The objective was a minimum direct gap of 2.43 eV (tolerance 0.01 eV) for Ba3Ti2SnO9 (Cmmm), adjusted through the pressure. Runs were done in Quantum ESPRESSO 7.5 with PBE. Runs were restricted to 0, 2.5, 5 and 10 GPa.

The search started at 0 GPa, which gave 2.35 eV.

The search started from an end setting, where the value was found to be too low. This left settings on one side only. 2.5 GPa followed and yielded 2.39 eV.

The last two runs, joined by a straight line, indicated about 5.0 GPa. At 5 GPa, the closest available, the result was 2.43 eV.

That value lay within the tolerance, and the search was closed.